We look for the biaxial strain in the (001) plane that brings the density of Zr2HfNbO8 (Pmm2) to 7.230 g/cm³, to within 0.020 g/cm³, calculating with PBEsol in VASP 6.6.1. Calculations were possible only at -1, 0, +1 and +2 %.

Our first run is at 0 %, and it comes out at 7.446 g/cm³.

The value so far is too high. Since stretching a crystal usually lowers its density, the next setting should lie on the side that corrects this, so we try +2 %, which gives 7.217 g/cm³. The result is within the tolerance, so the search is complete after two runs in total.